We looked for the strain along [001] under uniaxial stress that brings the transverse strain of CuAg5Sn2 (Pm) to 0.40 %, with a tolerance of 0.04 %, using PBEsol in VASP 6.6.1. Our choice was restricted to the settings we could actually run, which were -1, -0.5, +0.5 and +1 %.

We started at +0.5 % and got −0.17 %. Our current value is too low. From physics we expect that a crystal that is stretched in one direction usually shrinks across it. Following that, we chose −0.5 %, and it gave 0.19 %. Following a straight line through the two latest points, the target should be at roughly −1.08 %. At −1 %, the closest setting available, we get 0.37 %. We stopped here, since this result is within the tolerance. In total the search took three runs.